For W2MoSi6 (Immm), the lattice parameter c depends on share of Si replaced by Ge. The aim is a value of 9.714 Å, within 0.003 Å. The calculations are done with PBE in VASP 6.6.1. The settings at which a calculation may be performed are restricted to 0, 5.56, 8.33 and 16.67 %.

At 16.67 %, the first run yields 9.741 Å. An end setting was tried first, and the value was too high. The remaining settings all lie on one side of it. Next comes 5.56 %, which gives 9.699 Å. A linear estimate from the last two runs points to about 9.5 %. The run at 8.33 % is the nearest possible. Its value is 9.713 Å. The value is close enough to the target. No further runs are needed.